# Tuning the lattice parameter a of La2O3 (P-3m1) by pressure

This section finds the pressure at which the lattice parameter a of La2O3 (P-3m1) comes to 3.9018 Å, within 0.0020 Å, using calculations with vdW-DF-C09 in SIESTA. Calculations are available only at 0, 3, 6 and 9 GPa.

Starting at 0 GPa, the result is 3.9210 Å. The value found up to this point is too high. Pressure usually shortens the lattice parameters, so the search moves to 6 GPa, where the result is 3.8949 Å. With the target between the results at 0 GPa and 6 GPa, 3 GPa is chosen next, between the two. It yields 3.9063 Å. No available setting meets the target of 3.9018 Å. Its value lies between the results for the neighbouring settings 3 GPa and 6 GPa, but both miss the tolerance. The nearest is 3 GPa, at 3.9063 Å, and a linear interpolation places the target at about 4.2 GPa.